Calculations with r2SCAN in the unnamed plane-wave code are run on one candidate at a time to find which of 10 films with (11-20) faces has an ionisation energy of 7.2 eV, within 0.1 eV. Earlier calculations give the band gap of each candidate, and these values are listed in the following table.

| candidate | crystal structure | film | band gap (eV) |
|---|---|---|---|
| Al2GaIn2P5(11-20) | R3m | 8.0 Å | 1.71 |
| ScAlGaN3(11-20) | P3m1 | 4.8 Å | 1.73 |
| In3P2N(11-20) | P3m1 | 3.9 Å | 1.92 |
| SnPbSe2(11-20) | R-3m | 4.3 Å | 1.52 |
| MgZn2P2(11-20) | P-3m1 | 7.8 Å | 1.39 |
| Cs3K2AgSb2(11-20) | R-3m | 9.3 Å | 0.51 |
| BeCdHgSe3(11-20) | P3m1 | 6.1 Å | 1.80 |
| Al2O3(11-20) | R-3c | 7.2 Å | 3.99 |
| ScInCu2O4(11-20) | P-3m1 | 8.1 Å | 0.74 |
| AlGa4P5(11-20) | R3m | 5.8 Å | 0.73 |

In earlier results for films with (11-20) faces, a higher ionisation energy mostly appears together with a larger band gap, and the search used this relation to decide which candidates to calculate.

The search begins with Al2GaIn2P5(11-20), and the calculation gives 5.7 eV. That result is too low, so the next candidate is a crystal with a larger band gap: In3P2N(11-20), whose band gap is 1.92 eV. It gives 5.6 eV. The result for In3P2N(11-20) moved away from the target, against the rule of thumb, which shows that the band gap is not all that matters. The search continues from here. Being below the target, this calls for a larger band gap. The next candidate is therefore Al2O3(11-20), whose band gap of 3.99 eV leads to 7.2 eV. The search ends with Al2O3(11-20), whose value of 7.2 eV meets the target after three runs in total.